Which strain along [111] under uniaxial stress gives ZnTe (zinc blende) a minimum direct gap of 2.21 eV within 0.01 eV? Runs with HSE06@PBE in GPAW 26.7.0 answer this. Prior structure relaxation: PBEsol. Runs are possible only at 0, +1, +2 and +3 %.

At +2 % the value is 2.07 eV. Too low. One run does not show which way to go, so a second run at +3 %: 2.00 eV. By a straight line through the last two runs, the target lies at about 0.0 %. Run at 0 %, the nearest available: 2.21 eV. The search is complete after three runs, as this result lies within tolerance.